## Selecting one of the films that contain sulfur by its ionisation energy

I looked for a crystal among 12 films that contain sulfur with an ionisation energy of 6.17 eV, within 0.05 eV, calculating the ionisation energy for one candidate at a time with LDA in SIESTA. Each candidate's mean nearest-neighbour distance was already available from earlier calculations. I list them here.

\begin{tabular}{lrrr}
\hline
candidate & crystal structure & film & mean nearest-neighbour distance (Å) \\
\hline
MgZnSeS(11-20) & P3m1 & 16.1 Å & 2.380 \\
Hg3TeS2(110) & – & 7 Å, S at the surface & 2.622 \\
Al2S3(10-10) & R-3c & 7.0 Å & 2.258 \\
K2SCl2O5(010) & – & 11 Å, S at the surface & 1.788 \\
CdS(110) & zinc blende & 6.2 Å & 2.459 \\
GaInTeS(100) & Pmn2\_1 & 8.2 Å & 2.583 \\
SnS(010) & Pnma & 6.0 Å & 2.520 \\
CaMgS2(10-10) & R-3m & 5.6 Å & 2.525 \\
Ge2TeS(11-20) & R3m & 4.0 Å & 2.536 \\
Pb2TeS(010) & – & 8 Å, S at the surface & 2.947 \\
HfSO(001) & P2\_13 & 5.6 Å & 2.082 \\
CdHgSeS(11-20) & R3m & 6.4 Å & 2.511 \\
\hline
\end{tabular}

For films that contain sulfur, earlier calculations show that the ionisation energy mostly falls as the mean nearest-neighbour distance rises: a larger mean nearest-neighbour distance usually comes with a lower ionisation energy. This guided my choice.

The ionisation energy of Hg3TeS2(110), the first candidate, is 5.66 eV.

Because this is too low, I picked CdS(110) next, with a smaller mean nearest-neighbour distance (2.459 Å). The calculation yields 5.91 eV.

Linearly, the last two results suggest a mean nearest-neighbour distance of roughly 2.289 Å. The nearest remaining candidate, Al2S3(10-10) (2.258 Å), gives 6.15 eV.

This crystal is therefore the one I was looking for.